Calculations with PBEsol in VASP search 9 crystals of space group P4/mmm that contain fluorine for an elastic constant C11 of 241.6 GPa, within 8.0 GPa. One candidate is calculated at a time. The table lists the candidates with their mean nearest-neighbour distance. The values come from earlier calculations.

| candidate | mean nearest-neighbour distance (Å) |
|---|---|
| Ag2ClF | 2.503 |
| Rb2CaZnF6 | 2.252 |
| K4HF3 | 2.655 |
| RbBr2F | 2.503 |
| BaAlS2F | 2.395 |
| TaSF2 | 2.102 |
| AlSnS2F | 2.293 |
| AlCdS2F | 2.261 |
| NbSeF2 | 2.136 |

The search was guided by earlier results for crystals of space group P4/mmm that contain fluorine. In these, the elastic constant C11 is mostly lower where the mean nearest-neighbour distance is larger.

The first calculation, for AlSnS2F, gives 172.0 GPa. This lies below the target. A smaller mean nearest-neighbour distance is needed. NbSeF2 has 2.136 Å and gives 246.7 GPa. This is the crystal that was looked for. No further crystals were checked.